Screening crystals that contain copper for a set value of formation energy

We look for a crystal among 12 crystals that contain copper with a formation energy of -0.093 eV/atom, to within 0.020 eV/atom. Each run covers one candidate, with r2SCAN in the unnamed code. The table lists the mean nearest-neighbour distance of each candidate as obtained in earlier calculations.

```
candidate            mean nearest-neighbour distance (Å)
Al2CuRu (Cmme)                                     2.539
Cu2Au (cubic Laves)                                2.566
NiCu3 (P-6m2)                                      2.498
CuAgO (Cmme)                                       1.916
GaCuSe2 (I-42d)                                    2.414
CuBiF4 (Cmmm)                                      2.094
Ti2AlCu (P3m1)                                     2.668
TaCo2Cu (P4/mmm)                                   2.529
Ni7Cu4PdSn4 (Pmmm)                                 2.606
CdCuAgGeTe4 (I-4)                                  2.636
Ta2NbCo2Cu (I4/mmm)                                2.656
Al2Ni5Cu (I4/mmm)                                  2.487
```

For crystals that contain copper, earlier results link a larger mean nearest-neighbour distance mostly to a higher formation energy. The next candidate is chosen accordingly.

The first candidate is Al2CuRu, with a formation energy of -0.537 eV/atom. Too low. We move to a larger mean nearest-neighbour distance and take Ti2AlCu (2.668 Å), which gives -0.096 eV/atom. The target of -0.093 eV/atom is met, and the search ends with this crystal.